Which of 11 crystals that contain silicon had a minimum direct gap of 1.7 eV, within 0.2 eV? To find out, we calculated the minimum direct gap of one candidate at a time, using PBEsol in CP2K 2026.2. We did not relax the structures in this step. They had already been relaxed with r2SCAN. To guide the search, we used the mean atomic mass, which was already known for all candidates. The table below gives it.

| candidate | structure | mean atomic mass (u) |
|---|---|---|
| HfSi2C3 | Cmc2_1 | 45 |
| Si3N4 | P6_3/m | 20 |
| ZnSiO3 | R-3 | 28 |
| ZrSi7C8 | P3m1 | 24 |
| Si2SnN4 | Imma | 33 |
| Si3SnO8 | Immm | 28 |
| Si3Ge3N8 | C2 | 30 |
| CrSi2 | P6_222 | 36 |
| CdCu2SiTe3Se | Cm | 91 |
| SiO2 | P3_221 | 20 |
| SiGeSn2O8 | Imm2 | 39 |

Among crystals that contain silicon, a higher mean atomic mass had mostly gone together with a smaller minimum direct gap in earlier results. This pattern helped us decide which candidate to try.

We started with HfSi2C3. Its minimum direct gap was 0.2 eV. Since the value was too low, the next candidate needed a lower mean atomic mass. We took Si3Ge3N8 (30 u), which gave 3.1 eV. From a linear estimate through the last two points, the target lay near a mean atomic mass of 37 u. The nearest candidate left was CrSi2, with 36 u. Its result was 0.5 eV. The last two results defined a straight line, which met the target at a mean atomic mass of about 33 u. We chose Si2SnN4 (33 u) as the closest match and obtained 1.8 eV. That was close enough, and we had found the crystal we were after.